**Finding the pressure at which Al2AsP (R3m) reaches a target volume per atom**

We look for the pressure that brings the volume per atom of Al2AsP (R3m) to 21.61 Å³ (tolerance 0.03 Å³), using PBE in VASP. Runs are possible only at 0, 0.5, 1, 1.5 and 2 GPa.

A run at 0 GPa opens the search with 22.16 Å³. The value so far is too high. Since pressure lowers the volume per atom, the next run uses 1 GPa. It gives 21.87 Å³.

A straight line through the last two runs reaches the target near 1.90 GPa. The nearest available setting is 2 GPa, which gives 21.60 Å³. With this result inside the tolerance, the search ends. It takes three runs in all.